### Screening crystals of space group I-4m2 by minimum direct gap

The question: which of 10 crystals of space group I-4m2 has a minimum direct gap of 1.7 eV, within 0.1 eV? The minimum direct gap is calculated with r2SCAN in the unnamed plane-wave code, for one candidate at a time.

Earlier calculations give the mean nearest-neighbour distance of each candidate. They are listed below.

| candidate | mean nearest-neighbour distance (Å) |
|---|---|
| AlIn4As3P2 | 2.546 |
| ZnCd2Se2S | 2.510 |
| YNbSiGeO8 | 1.762 |
| YNbSiGeS8 | 2.252 |
| AlGa2P3 | 2.364 |
| Li2MgZrO4 | 2.095 |
| Ga3In2As5 | 2.504 |
| Zn3TeS2 | 2.406 |
| Al2In3Sb5 | 2.759 |
| YNbSiGeSe8 | 2.398 |

Earlier results for crystals of space group I-4m2 show a pattern. Those with a larger mean nearest-neighbour distance mostly have a smaller minimum direct gap. This guides our choice.

The first candidate is Ga3In2As5. Its minimum direct gap comes out at 0.4 eV.

That is too low. So we pick a crystal with a smaller mean nearest-neighbour distance: Li2MgZrO4, whose mean nearest-neighbour distance is 2.095 Å. It gives 3.9 eV.

Drawing a straight line through the last two results suggests a mean nearest-neighbour distance of about 2.352 Å. Next is AlGa2P3, which comes nearest with 2.364 Å. It returns 2.1 eV.

A straight line through the last two results puts the target at a mean nearest-neighbour distance of about 2.424 Å. Of the candidates left, Zn3TeS2 comes nearest, at 2.406 Å, and it gave 1.7 eV.

That matches 1.7 eV. The search ends after four runs.